### Screening of crystals of three elements for maximum zone-centre phonon frequency without LO shift

This memo describes a search among 12 crystals of three elements for one with a maximum zone-centre phonon frequency without LO shift of 327 cm⁻¹, within 20 cm⁻¹. Candidates are calculated one by one with PBEsol in GPAW 26.7.0.

Values of the volume per atom from earlier calculations are available for all candidates and are tabulated below.

```
candidate,structure,volume per atom (Å³)
LiCdP,half-Heusler,18.364
GaAuTe2,I-42d,29.540
CaLiSb,P4/nmm,24.375
RbLuTe2,R-3m,34.773
Cu3AgO2,R-3m,13.827
Rb2PtCl6,Fm-3m,26.712
AlRu2Mo,Heusler,13.892
Cd2AsI,R3m,32.561
VRuSi,half-Heusler,15.167
NbCoSb,half-Heusler,17.081
NbBC2,P6_3mc,10.044
LiScS2,R-3m,17.345
```

The selection relies on a trend seen in earlier results for crystals of three elements: those with a larger volume per atom mostly have a lower maximum zone-centre phonon frequency without LO shift.

For Cu3AgO2, the first candidate, the calculated maximum zone-centre phonon frequency without LO shift is 620 cm⁻¹.

The result lies above the target, so Rb2PtCl6 is taken next because of its larger volume per atom of 26.712 Å³. It gives 338 cm⁻¹.

The search concludes with Rb2PtCl6, whose value of 338 cm⁻¹ is within tolerance of the target of 327 cm⁻¹.